### Which of the crystals of four elements has the wanted Debye temperature?

The goal is a Debye temperature of 665.0 K, within 20.0 K. The candidates are 11 crystals of four elements. We calculate them one after the other with PET-OMat-S, using UPET 0.3.1. For each candidate, the volume per atom is known from earlier work. Here are the values.

\begin{tabular}{lrr}
\hline
candidate & structure & volume per atom (Å³) \\
\hline
Rb2KAlF6 & Fm-3m & 17.149 \\
Ba2LaVO6 & I4/m & 15.618 \\
FeCo8Se4S4 & I4/mmm & 15.111 \\
Li12MoTeN8 & P-4m2 & 10.147 \\
MgPb2Te2Se & P-3m1 & 30.628 \\
Fe3Co3Ni5Pt & Pm & 11.491 \\
NiRhBiAs & P3m1 & 18.147 \\
ZrHfTi2N2 & Cmmm & 14.127 \\
HfSi2GeO8 & Pmmm & 9.764 \\
Mg2TiGeO6 & R3 & 10.333 \\
MnFeCo2Ni4 & Pmm2 & 11.113 \\
\hline
\end{tabular}

Earlier results for crystals of four elements show a pattern. Those with a larger volume per atom mostly have a lower Debye temperature. This guides our choice. The search begins with FeCo8Se4S4, which gives 370.5 K. The result is too low, so we go to a smaller volume per atom. The next candidate is HfSi2GeO8 (volume per atom 9.764 Å³). We get 696.9 K. From the last two points, a straight line suggests a volume per atom near 10.287 Å³. We take Mg2TiGeO6, which has 10.333 Å³. The result is 668.0 K. This matches the target of 665.0 K. The search ends here.